The question is which of 14 indium-doped crystals has a change in volume per atom of 1.61 %, within 0.20 %. The change in volume per atom is calculated for one candidate at a time with MACE-MPA-0+D3(BJ) in MACE. Earlier calculations already give the distance to the site's neighbours for every candidate. These values are collected in the following table.

| candidate | crystal structure | defect | mean distance to neighbours (Å) |
|---|---|---|---|
| NaCdSb | Pnma | In-doped, cell of 24 atoms | 2.922 |
| Cu2ZnSnSe4 | I-4 | In-doped, cell of 32 atoms | 2.603 |
| MgAl2SiO6 | P-3m1 | In-doped, cell of 40 atoms | 2.123 |
| AlGaO3 | C2/m | In-doped, cell of 30 atoms | 2.152 |
| BiSbTe2 | P3m1 | In-doped, cell of 36 atoms | 2.932 |
| WMoSe2S2 | P3m1 | In-doped, cell of 24 atoms | 2.637 |
| W2Mo2Se3S5 | Cm | In-doped, cell of 24 atoms | 2.599 |
| MgZn2CdO4 | Pm | In-doped, cell of 32 atoms | 2.106 |
| MgSiO3 | Cmcm | In-doped, cell of 60 atoms | 2.093 |
| PtSnS4 | P3m1 | In-doped, cell of 36 atoms | 2.606 |
| Cu2ZnSnS4 | I-42m | In-doped, cell of 32 atoms | 2.471 |
| TiSnO4 | I-4m2 | In-doped, cell of 30 atoms | 2.147 |
| Zn4SiSnO8 | I-4 | In-doped, cell of 28 atoms | 2.099 |
| W2SeS3 | P3m1 | In-doped, cell of 24 atoms | 2.576 |

Among indium-doped crystals, the distance to the site's neighbours and the change in volume per atom have mostly moved in opposite directions in earlier results: where the distance to the site's neighbours is larger, the change in volume per atom is usually smaller. The search uses this as a guide.

I start with In-doped W2Mo2Se3S5, which gives 2.79 %. The result is above the target. I turn to a crystal with a larger distance to the site's neighbours, In-doped NaCdSb (2.922 Å), which gives 1.00 %. Too low, so I pick In-doped WMoSe2S2, whose distance to the site's neighbours is smaller at 2.637 Å. Its result is 1.58 %. That matches the target of 1.61 %, and the search stops after three runs.